Search over biaxial strain in the (001) plane for a set maximum zone-centre phonon frequency without LO shift of Zr4As4C (I4/mmm)

The question is which biaxial strain in the (001) plane brings the maximum zone-centre phonon frequency without LO shift of Zr4As4C (I4/mmm) to 400.86 cm⁻¹, within 5.00 cm⁻¹. Calculations with PBEsol in VASP answer it. Runs are possible only at -3.6, -2.4, -1.2 and 0 %.

The search starts at 0 %. The result is 370.18 cm⁻¹. The first setting lay at the edge of the range. The resulting value was too low. The search could only continue in one direction. It continued with -2.4 %. The value there is 440.47 cm⁻¹. A straight line through the last two results points to roughly -1.0 %. The next run uses -1.2 %, the nearest setting. It yields 403.82 cm⁻¹. The value falls inside the tolerance. The search took three runs in all.